Aim of these runs: find the biaxial strain in the (001) plane at which the mean nearest-neighbour distance of Zn5HgSe2S4 (Cm) comes to 2.3982 Å within 0.0005 Å. Method: Stillinger-Weber, program: LAMMPS. The settings available to me are 0, +0.5, +1 and +1.5 %, and no others.

The first setting I try is 0 %. Result: 2.3899 Å. The last result is too low, and stretching a crystal usually moves its atoms apart. I therefore chose +1 % as the next setting. Result: 2.3979 Å. The result matches the target of 2.3982 Å closely enough, so I end the search.